The task is to find, among 16 films with (11-20) faces, a crystal with an ionisation energy of 5.66 eV to within 0.04 eV. Each candidate is calculated in turn with PBE+D3(BJ) in CP2K. Before these calculations, the structures had been relaxed with PBEsol. For each candidate, the band gap has already been calculated, and these values are collected in the following table.

```
candidate	crystal structure	film	band gap (eV)
La2SeO2(11-20)	P-3m1	6.1 Å	1.933
Si4Ge2SnC3(11-20)	P3m1	3.5 Å	0.774
NaLiCl2(11-20)	R-3m	7.5 Å	4.754
MgZn3O4(11-20)	R3m	8.1 Å	1.581
AlGaInAs3(11-20)	P3m1	4.1 Å	1.700
Mg2AsI(11-20)	R3m	8.8 Å	1.414
InCuSe2(11-20)	P3m1	4.1 Å	1.018
In2AsN(11-20)	P3m1	7.7 Å	0.394
HgZnTe2(11-20)	R3m	4.4 Å	1.695
ZnSiCS(11-20)	R3m	8.2 Å	0.780
Ga4InSbAs4(11-20)	R3m	6.2 Å	0.208
MgZnO2(11-20)	R3m	6.5 Å	2.059
MgZn2O3(11-20)	P3m1	8.1 Å	1.708
Cd5TeSeS3(11-20)	R3m	6.4 Å	1.644
In2PN(11-20)	P3m1	5.7 Å	0.617
In2SbAs(11-20)	P3m1	8.9 Å	0.998
```

Among films with (11-20) faces, a larger band gap has mostly gone with a higher ionisation energy in earlier results, which helped direct the search.

The search starts with Mg2AsI(11-20), for which the ionisation energy is 5.24 eV. With the result too low, the search moves to MgZnO2(11-20), whose band gap of 2.059 eV is larger, and obtains 5.66 eV. This is the crystal that was sought, and the search ends here.